**Search over pressure for a specified density of AlB2PN2 (P-6m2)**

We require the pressure that brings the density of AlB2PN2 (P-6m2) to 2.50 g/cm³ (tolerance 0.01 g/cm³). Runs were made with VASP at the LDA level. Calculations can only be run at the following settings: 0, 1, 2 and 3 GPa.

We began at 0 GPa, which gives 2.35 g/cm³. With the current result too low, the search moves to 1 GPa, because pressure raises the density. The new value is 2.44 g/cm³. The last two runs, joined by a straight line, point to about 1.7 GPa. The run at 2 GPa, the nearest available, gives 2.50 g/cm³. That lies within tolerance, and no further runs are needed.